This search looks for the pressure at which InNi3CuAg (P-6m2) reaches a lattice parameter a of 4.29 Å, within 0.01 Å. I ran the calculations with PET-OMat-S in UPET. Only the settings 0, 2.5, 5 and 10 GPa are open to me for calculations.

At 0 GPa, the first result was 4.31 Å. So far the result is too high. It is known that pressure usually shortens the lattice parameters. On that basis I continued with 2.5 GPa, which gave 4.28 Å. The result lies within the tolerance of the target, so no further runs are needed.